We seek the thickness of a film with (110) faces that brings the band gap of AlSb (zinc blende) to 0.312 eV, within 0.050 eV, using HSE06 calculations in VASP 6.6.1. Structures: relaxed with LDA before these calculations. Given: calculations can be carried out at 6.5, 10.8, 15.2 and 19.5 Å and at no intermediate or further setting.

The first run is at 15.2 Å and gives 1.137 eV.

The value is too high. One run does not give the direction, so a second run follows at 6.5 Å: 0.314 eV.

This is close enough to the target, and the search ends here after two runs.